At which biaxial strain in its plane does GeBi2Te4 (single layer) attain a mean nearest-neighbour distance of 3.001 Å, within a tolerance of 0.002 Å? Calculations with PBEsol in GPAW 26.7.0 are used to answer this. The set of admissible settings is restricted to -1, 0, +1 and +2 %.

Starting at +1 %, the value obtained is 3.006 Å. At this stage the result is too high. It is known that stretching a crystal usually moves its atoms apart. The search therefore moves to -1 %, where the calculated value is 2.989 Å. The straight line through the two latest results crosses the target at about +0.4 %. Accordingly, the next run is made at 0 %, the closest available setting. It gives 2.998 Å. The workflow reports no setting within the tolerance. The target of 3.001 Å falls between the results for the adjacent settings 0 % and +1 %. The smaller deviation occurs at 0 %, which gives 2.998 Å, and a straight-line interpolation between the two results reaches the target at about +0.4 %.